Setting the density of InP (zinc blende) by adjusting the share of P replaced by As

Question: at which share of P replaced by As does the density of InP (zinc blende) reach 5.1 g/cm³, within 0.1 g/cm³? Calculations with GFN1-xTB in tblite answer it. Runs are possible only at 0, 25, 50, 75 and 100 %.

The search starts at 75 %, which gives 5.4 g/cm³. This is above the target. With a single run the direction is unclear, so 25 % is tried next: 4.8 g/cm³. From the last two runs, a straight line points to about 50 %. Running at the nearest setting, 50 %, gives 5.1 g/cm³. This meets the target of 5.1 g/cm³ within tolerance, and no further runs are needed.